### Searching among crystals of space group P3m1 for a crystal with a target bulk modulus

Out of 12 crystals of space group P3m1 we seek one whose bulk modulus is 67 GPa to within 10 GPa, computing the bulk modulus for one candidate at a time with MACE-MPA-0 in MACE 0.3.16. The table below summarises the volume per atom for each candidate, taken from earlier calculations.

| candidate | volume per atom (Å³) |
|---|---|
| Ta4NbMoC2N4 | 10.944 |
| InCoNi2Sb | 15.725 |
| ZnGeAsP | 21.986 |
| Al4B4As3P5 | 16.927 |
| B5SbN6 | 7.343 |
| B2PN | 9.065 |
| Mn2TeSe | 29.647 |
| TiVMo2N4 | 9.688 |
| TaV4CN4 | 9.376 |
| Al3CoNiCu | 12.153 |
| BaAlCdSi2 | 26.372 |
| ZrTaC | 15.125 |

For crystals of space group P3m1, earlier results suggest that the volume per atom and the bulk modulus mostly move in opposite directions. Candidates with a larger volume per atom are therefore expected to have a lower bulk modulus.

Candidate 1 is InCoNi2Sb, giving 118 GPa. The result lies above the target, which points to a larger volume per atom. The next candidate is Al4B4As3P5, with 16.927 Å³, and it gives 96 GPa. Since the value is too high, the next crystal should have a larger volume per atom. The choice is ZnGeAsP, at 21.986 Å³, and it yields 65 GPa. That is within the tolerance, so this is the crystal the search was meant to find.